A target minimum direct gap: choosing among crystals that contain bismuth

The task: among 12 crystals that contain bismuth, find one with a minimum direct gap of 2.070 eV, within 0.100 eV. Each candidate takes a PBEsol+D3(BJ) calculation in GPAW, run one after another. Before these calculations, the structures had been relaxed with a different method, PBE+D3(BJ).

For guidance we use the mean atomic mass, which is known for all candidates:

```
candidate	structure	mean atomic mass (u)
BiSb3Te3S3	Cm	105.3
Bi2SeS2	Pm	112.2
BiSb3Te3Se3	Cm	119.4
BiSbSe3	Cm	113.5
LiBiBr4	C2/m	89.3
Bi2Te2S	R3m	141.0
LiBiBr2Cl2	Cmmm	74.4
CaBiS2F	P4/nmm	66.4
BiSbTe2S	R3m	123.6
AuBiCl4	Cmmm	91.3
Bi2TeSe2	R-3m	140.7
LiBiCl4	C2/m	59.6
```

Earlier results show a rule for crystals that contain bismuth: if the mean atomic mass is higher, the minimum direct gap is mostly smaller. The choice follows this rule. Candidate one is BiSbTe2S, and its minimum direct gap is 0.384 eV. Too low. We pick a crystal with a lower mean atomic mass, LiBiBr2Cl2 (74.4 u), and get 2.791 eV. Draw a straight line through the last two results: it reaches the target at a mean atomic mass of about 89.1 u. Among those left, LiBiBr4 with 89.3 u is nearest. Its result is 2.458 eV. The last two results give a linear estimate of about 106.7 u for the mean atomic mass. Of the remaining crystals, BiSb3Te3S3, at 105.3 u, is nearest, and it gives 0.412 eV. Fitting a straight line to the last two points suggests a mean atomic mass of about 92.3 u. The candidate closest to that is AuBiCl4 (91.3 u): 0.857 eV. Here the search finds nothing. Going by the results and by the rule that guided the search, the mean atomic mass of the wanted crystal should lie between 89.3 u and 91.3 u. No untried candidate has a mean atomic mass in that range. Of all results, the one for LiBiBr4 came closest, at 2.458 eV.